For Al2NiCu (P4/mmm), the aim is a maximum zone-centre phonon frequency without LO shift of 338.35 cm⁻¹, within 1.00 cm⁻¹. The biaxial strain in the (001) plane is varied, and each setting is calculated with MACE-MPA-0 in MACE. Calculations are available only at 0, +1.2, +2.4 and +3.6 %.

At +3.6 %, the first calculation gives 348.83 cm⁻¹.

The first run used an extreme setting, and its value was too high. Only settings on one side therefore remain. The next run uses +1.2 %. It gives 335.56 cm⁻¹.

With the target between the values at +1.2 % and +3.6 %, the search moves to +2.4 %. This run gives 342.32 cm⁻¹.

The settings +1.2 % and +2.4 % are neighbours, and their results enclose the target of 338.35 cm⁻¹. Both fall outside the tolerance. Of the two, +1.2 % is closer, with 335.56 cm⁻¹. The target would be reached at about +1.7 % on a straight line between them.